Calculations with PBE, performed in CP2K 2026.2, are used to find the biaxial strain in its plane that brings the ionisation energy of AlI3 (single layer) to 6.32 eV within 0.01 eV. The settings accessible to the calculations are restricted to 0, +1, +2 and +3 %.

At 0 %, a value of 6.16 eV is obtained. With the first run placed at the extreme setting and its value too low, all remaining candidates lay on one side. Of these, +1 % was calculated next and yielded 6.23 eV.

The straight line through the two latest values crosses the target at roughly +2.3 %. Accordingly, +2 % is chosen as the nearest available setting, and 6.28 eV is obtained. The last two runs define a straight line that meets the target near +2.8 %. The closest setting that can be used is +3 %, which gives 6.32 eV. The target value, 6.32 eV, is thus reached within the tolerance, and the search was stopped.